I wanted to find the biaxial strain in the (100) plane at which the density of Ba2SnPbO6 (P4/mmm) reaches 8.13 g/cm³, within 0.02 g/cm³, using PBEsol calculations in GPAW 26.7.0. In this setup, runs are possible only at -3, -2, -1 and 0 %.

At −2 %, the first result was 8.02 g/cm³. The last value was too low. Because stretching a crystal usually lowers its density, I chose −3 % for the next run, and it gave 8.13 g/cm³. The result lies within the tolerance of the target, so no further runs are needed.